# Which of the crystals that contain silicon has the wanted effective hole mass

Among 10 crystals that contain silicon, we look for an effective hole mass of 1.39 mₑ within 0.08 mₑ. Candidates are run one after another, with PW91 in VASP. The structures were relaxed beforehand with PBE. The table lists the band gap of each candidate from earlier calculations.

\begin{tabular}{lr}
\hline
candidate & band gap (eV) \\
\hline
Si5Sn3 (C2/c) & 0.488 \\
ZrSiO4 (Cmmm) & 1.414 \\
Si5C3 (C2/c) & 0.448 \\
HfSiO4 (P2\_1/c) & 3.058 \\
Hf2SiSnO8 (Pc) & 2.822 \\
Si4SnC5 (R3m) & 1.077 \\
HfSiO4 (Cmmm) & 1.773 \\
Si5Ge3 (C2/c) & 0.601 \\
Hf2SiSnO8 (P-1) & 2.807 \\
SnSiO4 (Cmmm) & 1.854 \\
\hline
\end{tabular}

We use a trend from earlier results for crystals that contain silicon: where the band gap is larger, the effective hole mass is mostly larger. The first candidate is Hf2SiSnO8 (P-1). Its effective hole mass comes out as 2.10 mₑ. The value is above the target. We move to a smaller band gap and try SnSiO4 (1.854 eV), which gives 1.41 mₑ. The result meets the target of 1.39 mₑ, so this is our crystal.